**The electron affinity of MgO (rock salt) as a function of thickness of a film with (001) faces**

For MgO (rock salt), we search for the thickness of a film with (001) faces that gives an electron affinity of 0.98 eV within 0.01 eV. The runs use PBE0@PBE in GPAW. We used structures relaxed with r2SCAN. Calculations are available only at 6.3, 8.4, 10.5 and 12.6 Å.

We start at 8.4 Å. This gives 1.03 eV.

The value lies above the target. A second run, at 12.6 Å, gives 0.96 eV and shows the direction.

Since the target lies between the runs at 8.4 Å and 12.6 Å, we choose 10.5 Å. It gives 0.98 eV.

The tolerance is met, and the search ends here.